### Among crystals that contain arsenic, a crystal with the wanted effective electron mass

We want to find which of 10 crystals that contain arsenic has an effective electron mass of 0.45 mₑ, within 0.03 mₑ. We calculate the effective electron mass for one candidate at a time with PBEsol in SIESTA. The crystal structures come from an earlier relaxation with PBE. Earlier calculations supply the band gap for all candidates, and I list them here.

```
candidate,structure,band gap (eV)
AlGa4As5,I-4,0.56
Ga2AsP,P3m1,0.71
ZrAs2S6,P4_2/m,0.74
AlIn5As3P3,Cm,0.30
Ga5As4P,R3m,0.43
AlGa5As3P3,Pm,1.03
KAsO2,R-3m,0.41
ZrAsPS6,Pm,1.10
Zr2As3PS12,Pm,0.85
Al3In2As3N8,Pm,0.68
```

Earlier results for crystals that contain arsenic show that those with a larger band gap mostly have a larger effective electron mass. I use this to guide the choice.

1. We start with ZrAsPS6, whose effective electron mass comes out at 0.71 mₑ.
2. To bring the result down, we look for a crystal with a smaller band gap. ZrAs2S6, at 0.74 eV, gives 0.68 mₑ.
3. Because the result is too high, we move to a smaller band gap and choose AlGa4As5 (0.56 eV). Its result is 0.03 mₑ.
4. From a linear estimate based on the last two results, we expect the target near a band gap of 0.68 eV. The nearest remaining candidate is Al3In2As3N8, at 0.68 eV, which yields 0.43 mₑ.

The search stops here, after four runs, because this crystal meets the target closely enough.